There are 10 crystals that contain tantalum to choose from, and the aim is a volume per atom of 13.62 Å³, within 0.20 Å³. Each candidate's volume per atom is computed separately at the AM05 level in SIESTA 5.4.2.

The following table lists the known mean atomic mass of all candidates.

| candidate | mean atomic mass (u) |
|---|---|
| K2TaSbO6 (Fm-3m) | 47.69 |
| TiTaSi2Ge2 (F222) | 71.71 |
| TiTa3N2 (P3m1) | 103.12 |
| TaNb2P2C (Cm) | 73.45 |
| Ba3SrTa2O9 (P-3m1) | 67.03 |
| TaInSeS (Pmc2_1) | 101.70 |
| SrLi2TaNbO7 (P4/mmm) | 40.61 |
| ScTaO4 (C2/m) | 48.32 |
| TaMo2 (Fmmm) | 124.28 |
| Ta2Nb3N5 (C2/m) | 71.07 |

Which candidate to try is decided with reference to crystals that contain tantalum, for which earlier work shows that a higher mean atomic mass is mostly accompanied by a larger volume per atom.

First in line is SrLi2TaNbO7, with a calculated volume per atom of 11.90 Å³. Being too low, the result points towards a higher mean atomic mass. The choice falls on ScTaO4 (48.32 u), which gives 13.62 Å³. This is the crystal that was sought, and the search ends after two runs.